### Finding the biaxial strain in the (001) plane at which CdGeP2 (I-42d) reaches a given band gap

The target is a band gap of 1.404 eV for CdGeP2 (I-42d), with a tolerance of 0.030 eV. The setting to be varied is the biaxial strain in the (001) plane. All runs use HSE06 in VASP. Only the settings 0, +1.5, +3 and +4.5 % can be computed. Values between them are not available.

At 0 %, the starting point, the value is 1.723 eV. The value from the first run is too high. That run used the outermost setting, so nothing lies further in that direction. We therefore turn to +3 %, and obtain 1.452 eV.

The step was in the right direction but too small. The next setting is +4.5 %. There the value is 1.316 eV. Neither +3 % nor +4.5 % gives a result within the tolerance, although the target of 1.404 eV lies between them. No other setting lies in between. The closest result is 1.452 eV, from +3 %. A straight line between the two points meets the target near +3.5 %.